# Matching a target Young's modulus among crystals that contain gold

Among 8 crystals that contain gold, which one comes to a Young's modulus of 66.22 GPa, within 4.00 GPa? To find out, PET-OMat-S calculations are run in UPET, one crystal at a time.

The volume per atom of each candidate is known from earlier calculations:

```
candidate       structure  volume per atom (Å³)
Sc4Au4Ge3Sn         P-43m                 21.29
CuAuSb               Pmm2                 19.05
InAgAu       half-Heusler                 23.10
Ni3Au          Cu3Au type                 12.55
Ca2AgAuP2           P-6m2                 21.22
Na6InAuS4             R-3                 25.69
In3Ni6CuAu2          Pmm2                 16.41
Au7Pt               Fm-3m                 17.58
```

In previous results for crystals that contain gold, the Young's modulus is mostly lower when the volume per atom is larger. That trend guides which candidate to try.

For In3Ni6CuAu2, the first candidate, the result is 107.34 GPa. The result is too high. We move to a crystal with a larger volume per atom, CuAuSb (19.05 Å³), which gives 42.94 GPa. A straight line through the last two results puts the target at a volume per atom of about 18.10 Å³. Of the crystals left, Au7Pt comes nearest, at 17.58 Å³, and gives 46.13 GPa. The runs are finished, with no crystal reaching the target. The search rule and the results collected so far suggest a volume per atom between 16.41 Å³ and 17.58 Å³. Among the candidates not yet tried, none falls between these two values. The best result came from Au7Pt, at 46.13 GPa.